We searched for the biaxial strain in the (001) plane at which the density of NbW2CN2 (Cm) equals 13.304 g/cm³ to within 0.020 g/cm³. All runs used PET-MAD-S 1.6 as implemented in UPET 0.3.1. The calculations are limited to -0.75, 0, +0.75 and +1.5 %.

At 0 %, the first calculation gave 13.176 g/cm³.

So far the result is too low. It is known that stretching a crystal usually lowers its density. The search therefore moves to -0.75 %. There the value is 13.302 g/cm³.

This lies within the tolerance of the target value. No further runs are needed.